Finding the biaxial strain in the (11-20) plane that gives Ge3TeSeS (P3m1) a chosen volume per atom

The question here is at which biaxial strain in the (11-20) plane the volume per atom of Ge3TeSeS (P3m1) reaches 23.4 Å³, within 0.1 Å³. I answered it with PBE calculations in Quantum ESPRESSO 7.5. We were limited to runs at -2.25, -1.5, -0.75 and 0 %.

The search begins at -0.75 %. Here the result is 23.9 Å³.

So far the result is too high. Since stretching a crystal usually gives it more volume, the next setting should be -2.25 %. The run with -2.25 % gives 23.3 Å³.

The target of 23.4 Å³ is met within the tolerance. The search took two runs.

Interpolation between the runs suggests that 23.4 Å³ is reached exactly at about -2.000 %.